Among 10 crystals that contain silicon, the one sought has a density of 5.95 g/cm³, allowing 0.20 g/cm³. Its density is obtained candidate by candidate with LAK in VASP 6.6.1.

Each candidate's mean atomic mass, known beforehand, is given in the following table.

```
candidate       structure  mean atomic mass (u)
SnSiO4               Cmmm                    35
Hf2Ni2Si3Ge            Pm                    79
VW2Si6               Fmmm                    65
Ca2LaSiP             P4mm                    56
Sc2Si2O7             C2/m                    23
HfPtSi       half-Heusler                   134
SiGeO4              F-43m                    27
TiSiGe               F222                    50
CoSi                P2_13                    44
Ti4AlSiC2           P-6m2                    34
```

Earlier results for crystals that contain silicon show that those with a higher mean atomic mass mostly have a higher density. This guides the choice among the candidates.

A first calculation, for CoSi, yields 6.73 g/cm³. Since the result exceeds the target, Ti4AlSiC2 follows, its mean atomic mass being lower at 34 u. The result is 4.13 g/cm³. The last two points, taken on a straight line, suggest a mean atomic mass of about 41 u. The best remaining match is SnSiO4, with 35 u, and its result is 5.84 g/cm³. With this result, the crystal sought has been found, and the search stops after three runs.